# Tuning the mean nearest-neighbour distance of BN (P6_3/mmc) by biaxial strain in the (0001) plane

To find the biaxial strain in the (0001) plane at which BN (P6_3/mmc) had a mean nearest-neighbour distance of 1.4441 Å, within 0.0030 Å, a series of GFN1-xTB calculations was run in tblite 0.8.0. Runs could be performed only at -2, -1, 0, +1 and +2 %.

At -2 %, the first run gave 1.4173 Å. The value so far was too low. Since stretching a crystal usually moves its atoms apart, the next run used -1 %, which gave 1.4317 Å. A linear estimate from the last two runs put the target at about -0.1 %, so the next run was made at the nearest available setting, 0 %. It gave 1.4462 Å. Since this fell within the tolerance, the search stopped after three runs.